The task is to find the share of Pb replaced by Ge that brings the density of Mg2Pb (antifluorite) to 4.835 g/cm³, within 0.100 g/cm³. Each run is a calculation with PET-OMAD-S in UPET 0.3.1. Only the settings 0, 25, 50, 75 and 100 % can be computed. Values between them are not available.

The first run, at 75 %, gives 3.784 g/cm³.

The result lies too low. A single run cannot tell us the direction. A second run at 50 % gives 4.366 g/cm³.

A straight line through the two latest results suggests about 30 %. Since 25 % is the nearest setting, we run there. It gives 4.876 g/cm³.

This lies within the tolerance of the target, so the search ends.

The table gives every run from the steps above. Rows follow the order of calculation.

```
share replaced (%)	density (g/cm³)
75	3.784
50	4.366
25	4.876
```